This section describes a search for the pressure at which the calculated minimum optical phonon frequency of TaAs (I4_1md) equals 134.25 cm⁻¹ within 0.50 cm⁻¹. All runs used PBEsol as implemented in VASP 6.6.1. Runs are available at 0, 4, 8 and 12 GPa and at no other settings.

A calculation at 0 GPa gives a value of 125.15 cm⁻¹. An undershoot at the very first run, which used the outermost setting, leaves a single direction open. Moving one step in that direction, to 4 GPa, gives 128.48 cm⁻¹. A linear estimate based on the last two points places the target near 10.9 GPa. We therefore ran at 12 GPa, the closest setting available, and obtained 134.45 cm⁻¹. The target of 134.25 cm⁻¹ is met at 12 GPa, where the value is 134.45 cm⁻¹. This required three runs in total.

All runs described above are summarised below, in the order in which they were performed.

| pressure (GPa) | min. optical phonon at Γ (cm⁻¹) |
|---|---|
| 0 | 125.15 |
| 4 | 128.48 |
| 12 | 134.45 |